## Screening bromine-doped crystals by substitution energy

We have 12 bromine-doped crystals. We want one with a substitution energy of 0.4 eV, give or take 0.1 eV. Each candidate is calculated in turn with rVV10 in the unnamed code.

Previous calculations already give one property for each candidate. That property is the distance to the site's neighbours. The table shows it.

| candidate | crystal structure | defect | mean distance to neighbours (Å) |
|---|---|---|---|
| Ge4SnTe4S | R3m | Br-doped, cell of 30 atoms | 3.037 |
| TaS2 | R3m | Br-doped, cell of 24 atoms | 2.740 |
| PdS2 | Pbca | Br-doped, cell of 24 atoms | 2.663 |
| PdSeS | P2_1/c | Br-doped, cell of 24 atoms | 2.702 |
| WMo3S8 | P-6m2 | Br-doped, cell of 36 atoms | 2.700 |
| BeCl2 | Ibam | Br-doped, cell of 30 atoms | 2.203 |
| Ge3SnSe3S | Pm | Br-doped, cell of 32 atoms | 2.976 |
| SiS2 | CdI2 type | Br-doped, cell of 54 atoms | 2.684 |
| NbWSeS3 | Cm | Br-doped, cell of 24 atoms | 2.667 |
| Zr3PtTe4S4 | Pm | Br-doped, cell of 24 atoms | 3.011 |
| SnPbTeSe2 | R3m | Br-doped, cell of 35 atoms | 3.234 |
| GeS2 | P4_2/nmc | Br-doped, cell of 24 atoms | 2.587 |

We know something from earlier results. In bromine-doped crystals, the substitution energy is mostly lower when the distance to the site's neighbours is larger. The search uses this. First candidate: Br-doped Ge4SnTe4S, with a substitution energy of −0.1 eV. Below the target, so we move to a smaller distance to the site's neighbours. Br-doped Ge3SnSe3S (2.976 Å) yields 0.0 eV. We are below the target. We pick a crystal with a smaller distance to the site's neighbours. That is Br-doped TaS2, with 2.740 Å, and it gives −0.1 eV. Br-doped TaS2 did not behave as the rule of thumb predicts. Its result is further from the target. The distance to the site's neighbours is only part of the picture. We are below the target. We pick a crystal with a smaller distance to the site's neighbours. That is Br-doped GeS2, with 2.587 Å, and it gives 0.6 eV. Linear estimate from the last two results: distance to the site's neighbours about 2.631 Å. Closest remaining candidate Br-doped PdS2 (2.663 Å) gives 0.8 eV. This goes against the rule of thumb: Br-doped PdS2 lies further from the target. The distance to the site's neighbours alone does not decide the outcome. We go on. We are above the target. We pick a crystal with a larger distance to the site's neighbours. That is Br-doped PdSeS, with 2.702 Å, and it gives 0.5 eV. That crystal meets the target of 0.4 eV. The search ends after six runs.